# Determining the biaxial strain in the (010) plane that yields a target volume per atom in P (Cmce)

At which biaxial strain in the (010) plane does the volume per atom of P (Cmce) come to 17.792 Å³, within a tolerance of 0.060 Å³? Calculations with PBE+D3(BJ), carried out in VASP, are used to answer this. Runs were possible at 0, +0.8, +1.6 and +2.4 % only, and the discussion below is confined to these settings.

As a starting point, the calculation at 0 % gives 17.639 Å³. At +1.6 %, the calculation gives 18.197 Å³. This setting was selected because the preceding value was too low and because stretching a crystal usually gives it more volume. A straight line through the last two results reaches the target at about +0.44 %. The nearest available setting is +0.8 %, which gives 17.922 Å³. It follows that none of the available settings satisfies the criterion. The target of 17.792 Å³ lies between the values obtained at 0 % and +0.8 %, two neighbouring settings, but each deviates by more than the tolerance. The smaller deviation belongs to +0.8 %, at 17.922 Å³. By linear interpolation, the target would be reached at approximately +0.43 %.